At which isotropic strain does the pressure of KTaO3 (cubic perovskite) reach 18 GPa, within 1 GPa? PBEsol calculations in the unnamed code answer this. Calculations are available only at -3, -2.4, -1.2 and -0.6 %.

The first run, at -0.6 %, gives 4 GPa. The last result is too low. As compressing the lattice raises the pressure, the next candidate is -1.2 %, whose run gives 8 GPa.

Since the last step fell short in the right direction, the search moves on to -2.4 %. The result is 17 GPa. This is within the tolerance of the target, and the search ends after three runs.